At which biaxial strain in the (010) plane does the mean nearest-neighbour distance of Mn3FeP4 (Pm) come to 2.2656 Å, within 0.0010 Å? I settle this with PBE calculations in the unnamed code. The set of settings I can compute is fixed to -0.75, 0, +0.75 and +1.5 %, and no other setting can be checked.

The first run, at 0 %, gives 2.2566 Å. The last run left the value too low. Given that stretching a crystal usually moves its atoms apart, the next setting should be +1.5 %. With it I get 2.2685 Å. With the target between the values at 0 % and +1.5 %, the next run is at +0.75 %. It yields 2.2654 Å. That meets the target of 2.2656 Å within the tolerance, and the search ends after three runs.

All runs described so far are summarized below in the order in which I carried them out.

<table>
<tr><th>strain (%)</th><th>mean nearest-neighbour distance (Å)</th></tr>
<tr><td>0</td><td>2.2566</td></tr>
<tr><td>1.5</td><td>2.2685</td></tr>
<tr><td>0.75</td><td>2.2654</td></tr>
</table>